Which of these 13 crystals that contain aluminium reaches a formation energy of −0.39 eV/atom (within 0.02 eV/atom)? We check one candidate after another with PET-MAD-S 1.6 calculations in UPET.

The table below lists the volume per atom for each candidate, as found in earlier calculations.

| candidate | volume per atom (Å³) |
|---|---|
| Al2In2As3P (Cm) | 24.917 |
| AlGa6InAs8 (I-42m) | 23.489 |
| Al3GaIn2P6 (Cm) | 22.123 |
| AlGaIn8As10 (Pm) | 27.287 |
| AlIn3As2P2 (Cm) | 25.560 |
| YAlGa2N4 (R3m) | 10.357 |
| Al6Sb5As (Cm) | 28.363 |
| YAl3Sb4 (Pmm2) | 30.280 |
| AlGaIn2Bi2As2 (Pmm2) | 30.086 |
| Al2GaInP4 (P3m1) | 21.724 |
| Al5As2P2N (R3m) | 19.256 |
| Al6As5P (Cm) | 22.514 |
| YAlSi (Cmcm) | 19.615 |

For crystals that contain aluminium, earlier results suggest that the volume per atom and the formation energy tend to rise together: a larger volume per atom mostly means a higher formation energy. That guides which candidate to try. Starting with YAl3Sb4, we get −0.19 eV/atom. Too high, so the next candidate should have a smaller volume per atom. We take Al2In2As3P (24.917 Å³) and get −0.48 eV/atom. A linear estimate from the last two results points to a volume per atom of roughly 26.581 Å³. The closest remaining candidate is AlGaIn8As10, at 27.287 Å³, which gives −0.39 eV/atom. This crystal meets the target of −0.39 eV/atom within the tolerance, and the search ends.